**Target maximum zone-centre phonon frequency without LO shift among crystals of three elements**

Among 13 crystals of three elements, the workflow seeks one with a maximum zone-centre phonon frequency without LO shift within 20.00 cm⁻¹ of 699.02 cm⁻¹, calculating the maximum zone-centre phonon frequency without LO shift with PBE in VASP for one candidate at a time.

From earlier calculations, the candidates have the following values of mean nearest-neighbour distance:

```
candidate  structure  mean nearest-neighbour distance (Å)
Ca2SiO4       I4/mmm                               1.9585
YGa2N3          Immm                               2.1481
TaNbMo2         P2/m                               2.7678
Sc2AgSn        F-43m                               3.0531
GeSnS2           R3m                               2.6809
CaMg2N2        P-3m1                               2.2280
LaInS3          P3m1                               2.7261
K3BrCl2         Immm                               3.2001
CaMgF4        P4/mmm                               2.2450
Hf2Si3C5         R3m                               1.9502
Co2PdPt         Pmmm                               2.6505
TiNiSi        P4/nmm                               2.4358
Al2CuAg           Cm                               2.6574
```

Within crystals of three elements, candidates with a larger mean nearest-neighbour distance have mostly shown a lower maximum zone-centre phonon frequency without LO shift in earlier results, which directs the selection.

Starting with Sc2AgSn, the result is 174.52 cm⁻¹.

The result lies below the target, so the search moves to a smaller mean nearest-neighbour distance. YGa2N3, at 2.1481 Å, gives 574.10 cm⁻¹.

This is too low, so the next candidate has a smaller mean nearest-neighbour distance: Hf2Si3C5, with 1.9502 Å. It gives 841.71 cm⁻¹.

The last two results give a linear estimate of about 2.0557 Å for the mean nearest-neighbour distance, so Ca2SiO4, at 1.9585 Å, is next. It gives 694.39 cm⁻¹.

Ca2SiO4 gives 694.39 cm⁻¹, which meets the target of 699.02 cm⁻¹. The search took four runs.